Using VASP with r2SCAN+rVV10, we change the number of layers for SnS2 (CdI2 type) until its ionisation energy lies within 0.007 eV of 6.938 eV. Structures were relaxed beforehand with PBE+D3(BJ). You can run the calculation at 1, 2, 3 and 4 layers, but at no other setting.

At 2 layers, the first result is 7.045 eV. The value is too high, and with only one run the direction is open, so a second run is made at 3 layers. Result: 6.996 eV. Right direction, too small a step. The next run is further on, at 4 layers, and gives 6.940 eV. The result is close enough to 6.938 eV, and the search ends here.